To identify which of 13 crystals with the cubic Laves structure had an elastic constant C12 of 137.6 GPa within 6.0 GPa, the candidates were calculated individually with MACE-MPA-0 in MACE 0.3.16. The table below gives the mean nearest-neighbour distance of every candidate, as known from previous calculations.

```
candidate	mean nearest-neighbour distance (Å)
Co2Mo	2.4713
LuMg2	3.1568
ZrCr2	2.6807
ThRu2	2.8730
TiMo2	2.7558
Mg2Hf	2.9978
CsHg2	3.6522
ZrMo2	2.8436
ThIr2	2.8825
HfZn2	2.7418
ThNi2	2.7495
ErAl2	2.9295
NaBi2	3.4978
```

The choice of candidates was guided by earlier results for crystals with the cubic Laves structure, in which the elastic constant C12 was mostly lower where the mean nearest-neighbour distance was larger.

Starting with HfZn2, the calculation gave 63.7 GPa. As the value fell short of the target, the next candidate was Co2Mo, whose mean nearest-neighbour distance was smaller at 2.4713 Å. The result was 138.3 GPa. With this result the search was complete, as the crystal met the target.